For Sc3CoC4 (Immm), the task is to find the strain along [100] under uniaxial stress at which the volume per atom equals 11.065 Å³ to within 0.010 Å³. The runs below are r2SCAN calculations done in VASP 6.6.1. The runs can only be made at the following settings: -3, -2, -1 and 0 %.

The search begins with a run at 0 %, which gives 11.100 Å³. We know that stretching a crystal usually gives it more volume. With the current value too high, this points to -2 % as the next setting, which gives 10.984 Å³. From the last two runs, a linear estimate gives about -0.6 %. The run at -1 %, the nearest setting available, yields 11.041 Å³. Neither -1 % nor 0 % gives a result within the tolerance, although 11.065 Å³ lies between their results and no setting exists between them. Of the two, -1 % is closer, with 11.041 Å³. If we draw a straight line between the two results, it meets the target at about -0.6 %.